This section reports on a search among 10 crystals that contain nitrogen for one with an elastic constant C13 of 96.04 GPa, with a tolerance of 3.00 GPa. Each candidate is calculated in turn with MACE-MPA-0 in MACE.

The candidates and their formation energies, as known from earlier calculations, are summarised below.

```
candidate  structure  formation energy (eV/atom)
TiNb4C2N3      P-6m2                     −0.7158
Sc2Hf3C4N        R3m                     −1.0346
Hf5CN4          I4/m                     −1.7057
ZrTi2NbN4       P4mm                     −1.5374
ZrHfCN        P4/mmm                     −1.4425
HfVN2         P4/mmm                     −1.4007
TiMoN2        P4/mmm                     −0.9837
ZnSi2GeN4        I-4                     −0.5105
In6Sb5N         P31m                     −0.0389
Ga3In2N5        R-3m                      0.1198
```

Among crystals that contain nitrogen, earlier results indicate that a higher formation energy mostly goes with a lower elastic constant C13. The selection of candidates is guided accordingly.

The first candidate is HfVN2, whose elastic constant C13 comes out as 144.36 GPa.

The last result is too high, so a crystal with a higher formation energy was taken next: TiNb4C2N3, with a formation energy of −0.7158 eV/atom. It gave 207.17 GPa.

For TiNb4C2N3, the rule of thumb did not hold: the result moved away from the target. Evidently more than the formation energy is involved, and the search proceeds. Since the value exceeds the target, the next candidate was chosen with a higher formation energy. This is Ga3In2N5, at 0.1198 eV/atom, and the result was 96.19 GPa.

This identifies the crystal sought, and no further candidates need to be examined.